The question is which of 13 crystals of two elements has a density of states near the Fermi level of 0.16 states/eV per atom, within 0.02 states/eV per atom. The density of states near the Fermi level is calculated with HISS+SOC in the unnamed code, one candidate at a time. The crystal structures had been relaxed with r2SCAN before these calculations.

The following table gives each candidate with its mean atomic mass, known beforehand.

<table>
<tr><th>candidate</th><th>mean atomic mass (u)</th></tr>
<tr><td>NiRu5 (P-6m2)</td><td>94.01</td></tr>
<tr><td>Hf3C2 (R-3m)</td><td>111.90</td></tr>
<tr><td>In6Ni (P4/mmm)</td><td>106.80</td></tr>
<tr><td>W2P3 (P-6m2)</td><td>92.12</td></tr>
<tr><td>IrRu (R-3m)</td><td>146.64</td></tr>
<tr><td>Mo2P3 (P-6m2)</td><td>56.96</td></tr>
<tr><td>AlCu3 (P6_3/mmc)</td><td>54.41</td></tr>
<tr><td>Ti3C2 (R-3m)</td><td>33.52</td></tr>
<tr><td>NiIr (R-3m)</td><td>125.46</td></tr>
<tr><td>Nb2P3 (P-6m2)</td><td>55.75</td></tr>
<tr><td>CuRu5 (P-6m2)</td><td>94.82</td></tr>
<tr><td>In6Pd (P4/mmm)</td><td>113.62</td></tr>
<tr><td>PtIr (R-3m)</td><td>193.65</td></tr>
</table>

Among crystals of two elements, a higher mean atomic mass mostly goes with a higher density of states near the Fermi level. Earlier results show this. The search uses it as a guide. Run 1: In6Ni. Result: 0.36 states/eV per atom. The last result is too high. A crystal with a lower mean atomic mass is next. This is Mo2P3, with a mean atomic mass of 56.96 u. It gives 0.14 states/eV per atom. The condition is fulfilled by this crystal. No further candidates are examined.